**Search over pressure for a set change in volume per atom of GeTeO4 (Cmmm)**

The question is which pressure brings the change in volume per atom of GeTeO4 (Cmmm) to −3.293 %, within 0.400 %. Calculations with PBEsol in VASP answer it. The set of possible settings is limited to 5, 10, 15 and 20 GPa.

The first run, at 5 GPa, gives −2.515 %.

The first setting lay at the edge of the range. The resulting value was too high. The search could only continue in one direction. It continued with 10 GPa. The value there is −4.697 %. No setting meets the target. The neighbouring settings 5 GPa and 10 GPa bracket −3.293 %. Neither result is within the tolerance. The closer one is 5 GPa, at −2.515 %. A straight line between the two reaches −3.293 % at about 6.8 GPa.